The aim is to find, among 12 crystals that contain silver, a crystal whose Young's modulus is 86 GPa to within 4 GPa. Each candidate is calculated in turn with PBEsol using VASP.

For each candidate, the formation energy is known from previous calculations and is shown below.

| candidate | structure | formation energy (eV/atom) |
|---|---|---|
| NiAgIr2 | P4/mmm | 0.4130 |
| KAgO | I4/mmm | -0.8220 |
| TlAgS2 | I-42d | -0.1486 |
| Y3Zn2Ag | P4/mmm | -0.3584 |
| YAgSO | Pmm2 | -1.6863 |
| CoAg | WC type | 0.4616 |
| NaAgCl2 | P4/mmm | -1.1289 |
| BeAg2SnS4 | I-42m | -0.4234 |
| ScAg2AsS4 | P2/m | -0.6499 |
| ZnAg | P4/mmm | -0.0597 |
| InAgSe2 | I-42d | -0.3712 |
| AlCuAgPd | F-43m | -0.3449 |

Since earlier results for crystals that contain silver show that a higher formation energy mostly comes with a higher Young's modulus, that relation is used to decide which candidate to try.

First up is NaAgCl2, with a result of 35 GPa.

Being too low, this calls for a candidate with a formation energy that is higher. ScAg2AsS4, at -0.6499 eV/atom, gives 65 GPa.

Following a linear estimate based on the last two results, a formation energy near -0.3146 eV/atom should hit the target. Among the candidates left, AlCuAgPd (-0.3449 eV/atom) is nearest and gives 90 GPa.

This is the one we were after, which ends the search after three runs.